Target: a surface energy of 1.297 J/m² (tolerance 0.080 J/m²) among 9 films with (11-20) faces. I run r2SCAN in the unnamed code on one candidate after another.

Earlier calculations give the following mean nearest-neighbour distance for the candidates:

```
candidate        crystal structure   film  mean nearest-neighbour distance (Å)
W2SiGe(11-20)                P-6m2  7.8 Å                               2.4938
HgCdTe2(11-20)                P3m1  9.2 Å                               2.7835
LiNbO2(11-20)             P6_3/mmc  7.2 Å                               1.9830
Co2NiSi6(11-20)              P-3m1  5.6 Å                               2.2784
GaIn2As3(11-20)               P3m1  4.3 Å                               2.4953
HfB2(11-20)                 P6/mmm  6.3 Å                               1.9954
LiTaO3(11-20)                  R3c  7.7 Å                               1.8970
MgCd2O3(11-20)                P3m1  5.2 Å                               2.0041
AlCu(11-20)                   R-3m  8.2 Å                               2.5408
```

For films with (11-20) faces, earlier results suggest that the surface energy is mostly lower where the mean nearest-neighbour distance is larger. I pick candidates on that basis.

1. First candidate: LiNbO2(11-20). Its surface energy comes out as 2.406 J/m².
2. Since the value is too high, I pick W2SiGe(11-20), whose mean nearest-neighbour distance is larger at 2.4938 Å. Result: 2.422 J/m².
3. Against the rule of thumb, W2SiGe(11-20) takes me further from the target. The mean nearest-neighbour distance alone does not decide it, and I go on. Since the value is too high, I pick AlCu(11-20), whose mean nearest-neighbour distance is larger at 2.5408 Å. Result: 1.317 J/m².

This is the crystal sought. Search finished after three runs.